### Search over strain along [001] under uniaxial stress for a target volume per atom in Co3PdB2 (Fmm2)

The task is to find the strain along [001] under uniaxial stress at which the volume per atom of Co3PdB2 (Fmm2) reaches 9.160 Å³, within 0.006 Å³, using PBEsol calculations in VASP 6.6.1. Runs are possible at -3, -1.5, 0, +1.5 and +3 % only, so the answer has to be one of these settings.

The first run, at -3 %, gives 9.132 Å³. The value so far is too low. Since stretching a crystal usually gives it more volume, the next setting is 0 %, which gives 9.193 Å³. According to a straight line through the two latest runs, the target should be met near -1.6 %. The nearest setting, -1.5 %, gives 9.162 Å³. This is within the tolerance, and the search ends after three runs.